**Screening antimony-doped crystals for a target maximum gap near the Fermi level**

Using GPAW with PBE, the maximum gap near the Fermi level is calculated for one of 16 antimony-doped crystals after another, until one comes within 0.10 eV of 0.86 eV. The table below lists the distance to the site's neighbours of each candidate, taken from earlier calculations.

```
candidate  crystal structure                             defect  mean distance to neighbours (Å)
S                     P3_221         Sb-doped, cell of 27 atoms                           2.4611
Si                   diamond         Sb-doped, cell of 32 atoms                           2.5858
TiSn2S6                    –  Sb-doped, sheet, cell of 27 atoms                           2.5842
Al3InAs3P                R3m         Sb-doped, cell of 48 atoms                           2.6395
Si3GeO8                 Cmmm         Sb-doped, cell of 24 atoms                           2.0506
Si4SnC5                I-4m2         Sb-doped, cell of 50 atoms                           2.1048
SiPbB2O6                 R-3         Sb-doped, cell of 40 atoms                           2.5770
KAgGeF6                F-43m         Sb-doped, cell of 36 atoms                           2.0545
Na3Li3Bi2              P-6m2         Sb-doped, cell of 24 atoms                           3.1849
Si4GeC5                 P3m1         Sb-doped, cell of 40 atoms                           2.0687
Mg2SiSnN4                I-4         Sb-doped, cell of 32 atoms                           2.0332
CdSO4                 Pmn2_1         Sb-doped, cell of 24 atoms                           2.5346
TiSi2SnO8               Immm         Sb-doped, cell of 36 atoms                           2.0282
ZnCdTe2                  R3m         Sb-doped, cell of 28 atoms                           3.0408
As2Se3                     –  Sb-doped, sheet, cell of 30 atoms                           2.7491
Al3AsP2                 P3m1         Sb-doped, cell of 48 atoms                           2.5923
```

Among antimony-doped crystals, a larger distance to the site's neighbours has mostly gone with a smaller maximum gap near the Fermi level in earlier results. That is a useful guide for picking the next candidate.

1. The search starts with Sb-doped Si4SnC5, which gives 1.15 eV.
2. Since the result is above the target, a crystal with a larger distance to the site's neighbours comes next. Sb-doped S, at 2.4611 Å, gives 0.89 eV.

That is close enough to 0.86 eV, which makes this the crystal the search was after.